Target: a volume per atom of 16.89 Å³ for Li2P3 (C2/m), within 0.09 Å³. Setting varied: pressure. Each run is calculated with PET-OMat-S+D3(BJ) in UPET. Runs are available only at the following settings: 0, 1.5, 3, 4.5 and 6 GPa.

The search starts at 0 GPa, where the result is 17.98 Å³. The result is too high, and because pressure lowers the volume per atom, the search moves to 3 GPa. This run gives 16.89 Å³. The target of 16.89 Å³ is met within the tolerance after two runs.